### A target electron affinity among films that contain oxygen

We have 11 films that contain oxygen and want one with an electron affinity of 1.057 eV, give or take 0.200 eV. The electron affinity is obtained from vdW-DF-cx calculations in SIESTA 5.4.2, for one candidate after another.

From earlier calculations, the candidates have these values of mean nearest-neighbour distance:

\begin{tabular}{lrrr}
\hline
candidate & crystal structure & film & mean nearest-neighbour distance (Å) \\
\hline
TiSiO4(010) & Cmmm & 12.6 Å & 1.8154 \\
HfO2(100) & P4\_2/nmc & 3.6 Å & 1.9868 \\
Sr2ZnCu2S2O2(100) & I4/mmm & 7.9 Å & 2.2501 \\
Al2CuAgO4(11-20) & P-6m2 & 4.4 Å & 1.8511 \\
InGaZnO4(11-20) & R3m & 4.9 Å & 1.9627 \\
KCaCO3F(11-20) & P-6m2 & 5.2 Å & 1.7897 \\
TiO2(100) & C2/m & 5.9 Å & 1.8436 \\
Ta2O5(010) & Cmmm & 13.0 Å & 1.9319 \\
GeO2(100) & P4\_32\_12 & 7.5 Å & 1.7743 \\
Ba2SnO4(001) & I4/mmm & 19.9 Å & 2.2622 \\
ZrO2(010) & P2\_1/c & 5.2 Å & 1.9874 \\
\hline
\end{tabular}

In earlier results for films that contain oxygen, candidates with a larger mean nearest-neighbour distance have mostly had a smaller electron affinity, which points the search in a useful direction.

1. The first candidate is TiSiO4(010), with an electron affinity of 6.596 eV.
2. The result lies above the target. We therefore move to Ba2SnO4(001), with a larger mean nearest-neighbour distance of 2.2622 Å, and obtain 1.197 eV.

The search is therefore over: this crystal meets the requirement.